Target: a mean nearest-neighbour distance of 1.9293 Å, within 0.0400 Å, among 15 crystals of three elements. Method: optB88-vdW in SIESTA 5.4.2, one candidate per run. The table gives the known mean atomic mass of all candidates.

```
candidate  structure  mean atomic mass (u)
NbAlRu2      Heusler                  80.5
NiPtGe2       Pmn2_1                  99.8
TiWO5           I4mm                  44.5
ZrSiO4         F-43m                  30.6
In4SbAs3        P3m1                 100.7
FeCoO4          P2/m                  29.8
CoNiPt2           Cm                 126.9
TiCoSi         P-62m                  45.0
TiGa2O5         C2/c                  33.4
ScInN2        P4/mmm                  46.9
CdZnS2         P-3m1                  60.5
BaBrF         P4/nmm                  78.7
AgBiCl4         C2/m                  76.4
Zr3HfSi8        Amm2                  56.4
CoCuAu          P3m1                 106.5
```

The choice of candidates is guided by a trend seen in earlier results for crystals of three elements: where the mean atomic mass is higher, the mean nearest-neighbour distance is mostly larger as well.

ScInN2 is calculated first, and its mean nearest-neighbour distance is 2.3067 Å. Since the value is too high, the next crystal should have a lower mean atomic mass. The choice is FeCoO4, at 29.8 u, and it yields 1.8802 Å. The straight line through the two latest results reaches the target at a mean atomic mass near 31.8 u, so ZrSiO4, at 30.6 u the nearest remaining choice, is calculated next. It gives 1.6961 Å. This runs against the rule of thumb: the result for ZrSiO4 lies further from the target. The mean atomic mass is therefore not the only thing that matters, and the search proceeds. Since the value is too low, the next crystal should have a higher mean atomic mass. The choice is TiCoSi, at 45.0 u, and it yields 2.4235 Å. From the last two points, a straight line suggests a mean atomic mass of about 35.2 u. Among those left, TiGa2O5 is closest at 33.4 u. Its result is 1.9293 Å. With this the search is complete. This crystal meets the target of 1.9293 Å within the tolerance.